Let's find, for Al3Pt2 (P-3m1), the pressure at which the lattice parameter a is 4.130 Å, allowing 0.007 Å either way. The calculations are done with r2SCAN in the unnamed code. Here the choice is fixed in advance: a run is possible at 0, 5, 10 and 20 GPa and at no other setting.

We start at 0 GPa and get 4.210 Å.

We are too high at this point. The physics helps here: pressure usually shortens the lattice parameters. So we move to 10 GPa, and that gives 4.133 Å. Close enough to 4.130 Å, and the search ends after two runs.